For VFeCoSi (F-43m), the share of V replaced by Mn is sought at which the lattice parameter a equals 5.614 Å, with a tolerance of 0.002 Å. The values are obtained from calculations with PBE in VASP 6.6.1. The set of permitted settings comprises 0, 25, 50, 75 and 100 % and nothing beyond these.

At 100 %, the first run produces a value of 5.599 Å. At the limit of the range the value obtained was lower than required. The search therefore moves inward to 50 %, for which the calculation gives 5.627 Å. According to a linear estimate from the last two runs, the target lies at about 73 %. The calculation is carried out at 75 %, the nearest available setting, and produces 5.614 Å. The result is therefore close enough to the target of 5.614 Å, and the search ends after three runs.